The task is to find the biaxial strain in its plane at which W2MoSe3S3 (single layer) has a minimum direct gap of 1.415 eV, within 0.020 eV. Calculations with PBEsol, run in SIESTA 5.4.2, provide the answer. All geometries had first been relaxed with PBE, a different method from the one used here. The available runs cover 0, +1, +2 and +3 % and nothing in between.

The search opens at 0 %, where the result is 1.652 eV. An extreme setting was tried first, and the result was too high. The settings on the far side of it do not exist, so the search turns to +1 %. This run gives 1.534 eV. Treating the change between the last two runs as linear, we expect the target near +2.0 %. The run at +2 %, the nearest available, gives 1.426 eV. The run at +2 % gives 1.426 eV, close enough to 1.415 eV, and the search ends after three runs.